Which of 13 mercury-doped crystals has a change in volume per atom of 1.236 %, within 0.100 %? To answer this, we run PBE calculations in the unnamed code, one candidate at a time. The following table shows the distance to the site's neighbours of the candidates, which earlier calculations provide.

```
candidate    crystal structure                                                               defect  mean distance to neighbours (Å)
AlGaIn2P4                 P3m1                                           Hg-doped, cell of 32 atoms                             2.56
Y3ZnTlP4                 P-43m                                           Hg-doped, cell of 36 atoms                             3.00
CdS                      I-4m2    Hg-doped, +2% biaxial strain in the (001) plane, cell of 32 atoms                             2.60
InBO3                     R-3c                                           Hg-doped, cell of 40 atoms                             2.03
Sc3InN4                   Pmm2    Hg-doped, +2% biaxial strain in the (001) plane, cell of 32 atoms                             2.37
Al2Ga3In3N8                 Cm                                           Hg-doped, cell of 32 atoms                             2.27
Al7As5P2                   R3m                                           Hg-doped, cell of 56 atoms                             2.63
InFe2Co4Sb                R-3m                                           Hg-doped, cell of 32 atoms                             2.78
GaAlAs2                    R3m                                           Hg-doped, cell of 28 atoms                             2.63
Mg2AgPd                   Cmmm  Hg-doped, +1.2% biaxial strain in the (110) plane, cell of 32 atoms                             3.10
ScAl2In3N6                P31m                                           Hg-doped, cell of 36 atoms                             2.27
GaIn2SbAs2                P3m1                                           Hg-doped, cell of 36 atoms                             2.76
Ga5As4P                    R3m                                           Hg-doped, cell of 30 atoms                             2.59
```

To choose the next candidate, I rely on earlier results for mercury-doped crystals: those with a larger distance to the site's neighbours mostly have a smaller change in volume per atom.

We start with Hg-doped InFe2Co4Sb, whose change in volume per atom comes out at 0.060 %. The value falls short of the target. We therefore try Hg-doped AlGaIn2P4, which has a smaller distance to the site's neighbours of 2.56 Å, and obtain 1.170 %. The result falls within the tolerance, so this is the crystal the search is after.